Question: at which pressure does the mean nearest-neighbour distance of SnPbO3 (cubic perovskite) reach 2.184 Å, within 0.002 Å? Calculations with PBEsol in GPAW 26.7.0 answer it. Runs are possible only at 0, 2, 4 and 8 GPa.

The first try uses 0 GPa and yields 2.202 Å. The current result is too high. It is known that pressure usually brings the atoms closer together. This points to 2 GPa, which gives 2.193 Å.

A straight line through the last two runs reaches the target near 4.0 GPa. The nearest available setting is 4 GPa, which gives 2.185 Å. That is within the tolerance. The search ends after three runs.